**The pressure at which Mo4Se7S (Cm) reaches a given lattice parameter c**

At what pressure does the lattice parameter c of Mo4Se7S (Cm) come to 5.6325 Å, within 0.0030 Å? This is answered by calculations with r2SCAN+rVV10, carried out in VASP 6.6.1. Within this data set, results can only be looked up at 0, 1, 2, 3 and 4 GPa.

At 0 GPa, the first calculation gives 5.6990 Å.

At this point the value is too high. The search continues on the side given by the fact that pressure usually shortens the lattice parameters, which leads to 1 GPa and a result of 5.6810 Å.

A straight line through the last two runs reaches the target at about 3.7 GPa. The nearest available setting is 4 GPa, which gives 5.6312 Å.

This is within the tolerance, and the search ends after three runs.